### Which of the crystals of three elements has the transverse speed of sound we want

Out of 13 crystals of three elements, we look for one with a transverse speed of sound of 1.337 km/s, within 0.090 km/s, and compute the transverse speed of sound one candidate at a time with vdW-DF-cx in SIESTA. From earlier calculations we already have the volume per atom of each candidate, and we put them in a table.

| candidate | volume per atom (Å³) |
|---|---|
| LiNbO3 (R3c) | 10.7 |
| In2AsP (P-4m2) | 27.7 |
| LaYCl6 (P-6) | 24.6 |
| GaTlSb2 (P-4m2) | 33.6 |
| ScPdP (half-Heusler) | 17.6 |
| Sr3PbO (Pm-3m) | 27.0 |
| RbCdSb (P4/nmm) | 33.7 |
| SiSnC2 (P-4m2) | 13.2 |
| LiLuCu2 (Heusler) | 16.2 |
| ScPdAs (half-Heusler) | 18.9 |
| OsSnSe (Pmn2_1) | 20.1 |
| Al2SbAs (P-4m2) | 26.5 |
| CsCdSb (P4/nmm) | 35.8 |

If we look at earlier results for crystals of three elements, a larger volume per atom mostly comes with a lower transverse speed of sound. We choose the next candidate with that in mind.

We start with LiNbO3, and its transverse speed of sound comes out at 3.624 km/s. Since we're above the target, we try In2AsP, with its larger volume per atom of 27.7 Å³. It gives 2.298 km/s. That is too high, so we pick a crystal with a larger volume per atom: CsCdSb, at 35.8 Å³, which gives 1.404 km/s. That matches what we want, so this crystal is our answer.